### Identifying a crystal with a given elastic constant C11 among crystals that contain lead

Using r2SCAN in VASP, we calculated the elastic constant C11 for one candidate at a time in order to find which of 11 crystals that contain lead reaches 84.8 GPa within 3.0 GPa.

Prior calculations have established the mean nearest-neighbour distance of all the candidates, and we summarise them as follows.

\begin{tabular}{lrr}
\hline
candidate & structure & mean nearest-neighbour distance (Å) \\
\hline
MgSnPbTe3 & P3m1 & 3.1046 \\
Sn3PbSe4 & Pm-3m & 3.0288 \\
BaPb2 & CdI2 type & 3.2486 \\
Cu2PbS2 & I4/mmm & 2.5417 \\
Ti2Pb2O5 & P4/mmm & 2.1363 \\
KPbCl3 & cubic perovskite & 3.0570 \\
MgSnPbS3 & P3m1 & 2.7921 \\
PbF2 & fluorite & 2.5632 \\
PtPb & NiAs type & 2.8077 \\
MgSnPbSe3 & P3m1 & 2.9066 \\
TlPbBr3 & cubic perovskite & 3.1797 \\
\hline
\end{tabular}

In previous work on crystals that contain lead, crystals with a larger mean nearest-neighbour distance were found for the most part to have a lower elastic constant C11. This observation informed the order in which candidates were examined. The first candidate, PtPb, gave an elastic constant C11 of 136.9 GPa. With the result above the target, the search moved to KPbCl3, whose mean nearest-neighbour distance is larger at 3.0570 Å, and obtained 59.0 GPa. Linear estimation from the two most recent results points to a mean nearest-neighbour distance of about 2.9744 Å. Among the remaining crystals, Sn3PbSe4, with 3.0288 Å, is closest and gave 133.5 GPa. On the basis of the results obtained so far and the rule that guided the search, the sought crystal should have a mean nearest-neighbour distance between 3.0288 Å and 3.0570 Å. None of the untried candidates falls within this range. The closest value found was that of KPbCl3, at 59.0 GPa.